A target band gap among crystals that contain oxygen

Among 10 crystals that contain oxygen, the aim is to find one whose band gap equals 0.959 eV to within 0.100 eV. Candidates are calculated one after another with PBE in CP2K.

Earlier calculations give the formation energy of each candidate, listed in the following table.

| candidate | structure | formation energy (eV/atom) |
|---|---|---|
| YAuTeO | P3m1 | -1.34 |
| Cr2BiSbO6 | R3 | -1.40 |
| ZrTeO | P2_13 | -1.98 |
| ZrTiSi2O8 | P1 | -2.98 |
| Zr2HfTiO8 | P-42m | -3.35 |
| SrHf2SnO6 | Amm2 | -2.98 |
| Li2PbO3 | C2/c | -1.42 |
| KTaO3 | Amm2 | -2.74 |
| Ta2O5 | Pmm2 | -2.87 |
| Li4Ta3NbGe4O20 | Pm | -2.28 |

Among crystals that contain oxygen, a higher formation energy mostly goes with a smaller value of band gap, according to earlier results. The search makes use of this.

The calculation for Cr2BiSbO6, taken first, yields 0.330 eV. Because the result is too low, ZrTeO is calculated next. Its formation energy of -1.98 eV/atom is lower, and it yields 1.191 eV. This result is too high, so the next candidate has a higher formation energy: Li2PbO3, with -1.42 eV/atom. It gives 0.908 eV. The crystal therefore meets the requirement, and no further candidate is examined.